## Finding the pressure that gives CoSi2 (fluorite) a target density

You vary the pressure for CoSi2 (fluorite) until its density comes to 5.238 g/cm³ within 0.010 g/cm³. The calculations run in UPET with PET-OMat-S. You can run the calculation only at 0, 3, 6 and 12 GPa.

The search begins at 0 GPa, which gives 4.973 g/cm³. The current value is too low. From physics we know that pressure raises the density, so 3 GPa is the sensible next choice. It yields 5.041 g/cm³. The last two runs, joined by a straight line, suggest about 11.7 GPa. The closest available choice is 12 GPa, and it yields 5.243 g/cm³. That meets the target within the tolerance. The search ends here, after three runs.